## Which of the films that contain oxygen has the work function I want?

Using LDA in SIESTA, I searched 10 films that contain oxygen for a work function of 2.62 eV, within 0.10 eV, one calculation at a time.

For each candidate, the mean nearest-neighbour distance is known from earlier calculations. Here are the values.

```
candidate	crystal structure	film	mean nearest-neighbour distance (Å)
Nb2Sn3O10(110)	–	7 Å, Nb at the surface	1.94
Ca2CuO3(001)	Immm	6.0 Å	2.06
Ru2SO3(100)	–	9 Å, S at the surface	1.96
IrRuO4(100)	P-42_1m	8.9 Å	1.92
Ca4SbPO(100)	I4mm	11.3 Å	2.50
BaHfO2(11-20)	R3m	7.3 Å	2.11
SbO2(001)	C2/c	11.7 Å	2.04
VO2(100)	rutile	11.3 Å	1.83
TiO(10-10)	P-62m	15.6 Å	1.99
Sr2CrO4(001)	I4/mmm	18.8 Å	2.06
```

In earlier results for films that contain oxygen, a larger mean nearest-neighbour distance is mostly paired with a smaller work function. I used that pattern to decide which candidate to try.

1. I started with VO2(100), which gives 5.72 eV.
2. That is too high, so next comes a crystal with a larger mean nearest-neighbour distance: BaHfO2(11-20), with 2.11 Å. It gives 1.41 eV.
3. By a straight line through the last two points, the target should lie at a mean nearest-neighbour distance near 2.03 Å. I chose SbO2(001) (2.04 Å) and got 6.47 eV.
4. Since the value is too high, I chose Ca2CuO3(001), with a mean nearest-neighbour distance of 2.06 Å, which is larger. The result is 2.68 eV.

This is the crystal I was looking for, and the search ends after four runs.